The target is a band gap of 3.29 eV for LaGaO3 (Imma), within 0.01 eV, and the setting to find is the biaxial strain in the (010) plane. The runs used PBE in CP2K. These values rest on structures relaxed with PBEsol. Settings other than -0.75, 0, +0.75 and +1.5 % cannot be run.

The first setting is 0 %. The result is 3.47 eV. That is too high, and one run does not show which way to go, so the second run is at -0.75 %. It gives 3.56 eV. The linear estimate from the last two runs is about +1.50 %. The closest setting available is +1.5 %, giving 3.29 eV. This meets the target of 3.29 eV within the tolerance, and the search stops after three runs.